The task is to find, among 9 crystals that contain arsenic, a crystal with an extinction coefficient at 589 nm of 0.11, within 0.02. Candidates are calculated one at a time with HSE06 in VASP 6.6.1.

Values of band gap for all candidates are available from previous calculations:

```
candidate    structure  band gap (eV)
GaAs          wurtzite           1.34
ScAg2AsS4         P2/m           0.84
MgAs2P2         P2_1/c           0.79
BAs        zinc blende           1.85
Mg2ZnAs2          P3m1           1.05
Mg2HgAs2          P3m1           0.45
MgSiAs2          I-42d           1.84
MgAs4           P2_1/c           0.70
MgAs3P              Pc           0.73
```

As a guide, earlier data on crystals that contain arsenic show that the extinction coefficient at 589 nm is mostly lower for those whose band gap is larger.

The search starts with BAs, which gives 0.00.

Since the value falls short of the target, a crystal with a smaller band gap is chosen next. This is MgSiAs2, at 1.84 eV, which gives 0.00.

The value lies below the target, so GaAs, whose band gap is smaller at 1.34 eV, is calculated next. It gives 0.15.

Outcome of the screening: no match. Expected range of band gap, from the results and the search rule: 1.34 eV to 1.84 eV. Untried candidates in that range: none. Closest computed value: 0.15, for GaAs.